Tuning the lattice parameter a of Nb2SiC (Pmmn) by pressure

This search looks for the pressure that gives Nb2SiC (Pmmn) a lattice parameter a of 3.1343 Å, within 0.0030 Å. All runs use PBE in CP2K 2026.2. The choice is limited to 0, 3, 6 and 12 GPa. Runs at other settings are not possible.

The search starts at 12 GPa, which gives 3.0726 Å. Pressure usually shortens the lattice parameters. The value so far is too low. So 3 GPa is tried next. It gives 3.1185 Å. A straight line through the last two runs reaches the target at about -0.1 GPa. The nearest available setting is 0 GPa. It gives 3.1363 Å. This is within the tolerance. The search ends here.

Each run from the steps above is listed here. The order is the order of the runs.

| pressure (GPa) | a (Å) |
|---|---|
| 12 | 3.0726 |
| 3 | 3.1185 |
| 0 | 3.1363 |